The pressure needed for a given mean nearest-neighbour distance of MoO2 (P4_2/mnm)

At which pressure does the mean nearest-neighbour distance of MoO2 (P4_2/mnm) reach 1.9904 Å, within 0.0010 Å? Calculations with PET-OMat-S in UPET answer the question. Calculations are available only at 0, 3, 6 and 9 GPa.

The calculation at 0 GPa, the first in the series, gives 2.0198 Å. The value found up to this point is too high. Pressure usually brings the atoms closer together, so the search moves to 3 GPa, where the result is 2.0094 Å. A linear estimate from the two latest runs gives about 8.5 GPa. Running at 9 GPa, the closest available setting, yields 1.9905 Å. Since the value is now within the tolerance, no further runs are needed. The search took three runs in all.